**Screening films with (110) faces for a target electron affinity**

The target was an electron affinity of 3.1 eV, within 0.1 eV, and the candidates were 14 films with (110) faces. I calculated them one at a time with LDA in GPAW 26.7.0. Before these runs, the structures had already been relaxed with r2SCAN.

The table below lists the band gap of each candidate, taken from earlier calculations.

| candidate | crystal structure | film | band gap (eV) |
|---|---|---|---|
| TiRhAs(110) | half-Heusler | 4.1 Å | 0.24 |
| ZrSnS4(110) | Imma | 7.7 Å | 0.81 |
| InSb(110) | zinc blende | 11.6 Å | 0.51 |
| Al3As2P(110) | – | 12 Å, P at the surface | 1.01 |
| SiGe(110) | zinc blende | 21.8 Å, H-capped | 0.76 |
| PbTe(110) | rock salt | 13.7 Å | 0.75 |
| PbS(110) | rock salt | 12.5 Å | 1.02 |
| CuI(110) | zinc blende | 19.0 Å | 1.27 |
| HfO2(110) | I4_1/amd | 8.4 Å | 3.79 |
| K2SiF6(110) | Fm-3m | 5.7 Å | 6.64 |
| SnPbTe2(110) | P4/mmm | 9.6 Å | 0.34 |
| HfSnS4(110) | Imma | 5.2 Å | 0.98 |
| C(110) | diamond | 8.8 Å, H-capped | 2.16 |
| SrCaTe2(110) | P4/mmm | 12.9 Å | 1.73 |

For films with (110) faces, a larger band gap had mostly gone with a smaller electron affinity in earlier results. I chose candidates with that in mind. The first candidate was TiRhAs(110), and its electron affinity came out as 4.2 eV. Too high, so I moved to a larger band gap and tried C(110), whose band gap is 2.16 eV. The result was 1.2 eV. A straight line through the last two results put the target at a band gap of about 0.94 eV. Of the crystals left, HfSnS4(110) came nearest (0.98 eV), and it gave 5.1 eV. The last two points, on a straight line, pointed to a band gap of about 1.59 eV. Among the remaining crystals, SrCaTe2(110) with 1.73 eV was closest. It gave 3.1 eV. With 3.1 eV, SrCaTe2(110) met the target, and I stopped there after four runs.